For 10 crystals that contain hafnium I look for a mean nearest-neighbour distance of 2.0046 Å, allowing 0.0300 Å. The mean nearest-neighbour distance is calculated in MACE with MACE-MPA-0+D3(BJ), one candidate after another. Known beforehand is the mean atomic mass of each candidate. It is listed here.

| candidate | mean atomic mass (u) |
|---|---|
| HfGeO4 (Cmmm) | 52.52 |
| ZrHfSO (P3m1) | 79.44 |
| BaHfAl2O6 (P4/mmm) | 46.58 |
| Li8HfO6 (R-3) | 22.00 |
| Hf4Se3S5 (Cm) | 92.60 |
| KLaHfSnO6 (P4/mmm) | 57.12 |
| ZrHfSi2O8 (Cmm2) | 37.82 |
| BaCaHf2O6 (P4/mmm) | 63.04 |
| Hf3TiSe8 (P-4m2) | 101.26 |
| ZrHf2O6 (P-3m1) | 60.47 |

In earlier results for crystals that contain hafnium, crystals with a higher mean atomic mass mostly had a larger mean nearest-neighbour distance. I rely on this when picking the next candidate. Beginning with ZrHfSO, I get 2.4071 Å. That is too high, so I turn to a crystal with a lower mean atomic mass: BaHfAl2O6, whose mean atomic mass is 46.58 u. It gives 2.0048 Å. This crystal fits 2.0046 Å, and it ends the search after two runs.